We seek the biaxial strain in the (0001) plane at which NaCrSe2 (R-3m) has a mean nearest-neighbour distance of 2.7229 Å. A deviation of 0.0020 Å is accepted. The mean nearest-neighbour distance is calculated with PW91, using SIESTA. Only the settings 0, +1, +2 and +3 % can be computed. Values between them are not available.

The search starts at 0 %, which gives 2.6896 Å. The current value is too low. We recall that stretching a crystal usually moves its atoms apart. This points to +2 % as the next setting, and the calculation gives 2.7109 Å. On a linear estimate, the target lies at about +3.1 %. The nearest setting we can use is +3 %. There the value is 2.7217 Å. The result is close enough to 2.7229 Å. The search is complete after three runs.

The following table summarises the runs. The order is that in which they were carried out.

| strain (%) | mean nearest-neighbour distance (Å) |
|---|---|
| 0 | 2.6896 |
| 2 | 2.7109 |
| 3 | 2.7217 |